At which biaxial strain in the (0001) plane does Zr3Te2S (R32) reach a mean nearest-neighbour distance of 2.8127 Å, within 0.0006 Å? We answer this with PBE calculations in VASP 6.6.1. Any run has to use one of -0.8, 0, +0.8 and +1.6 %.

A first run at 0 % returns 2.8164 Å. It is known that stretching a crystal usually moves its atoms apart. As the current value is too high, the search moves to −0.8 % and obtains 2.8131 Å. The search ends at −0.8 % with 2.8131 Å, after two runs.